**Dependence of the electron affinity of ZnTe (wurtzite) on thickness of a film with (10-10) faces**

Calculations with PBEsol in Quantum ESPRESSO locate the thickness of a film with (10-10) faces that brings the electron affinity of ZnTe (wurtzite) to 3.45 eV, within 0.01 eV. Values exist only at 3.7, 7.4, 11.1 and 14.8 Å, with no intermediate settings.

The first run, at 3.7 Å, gives 3.14 eV. With the first run at the end of the range already too low, the remaining candidates lie on one side. Of these, 7.4 Å comes next and gives 3.42 eV. Going further in the same direction, the run at 14.8 Å gives 3.53 eV. As 7.4 Å and 14.8 Å bracket the target, the intermediate setting 11.1 Å is chosen, with 3.45 eV. This meets the target within the tolerance and concludes the search.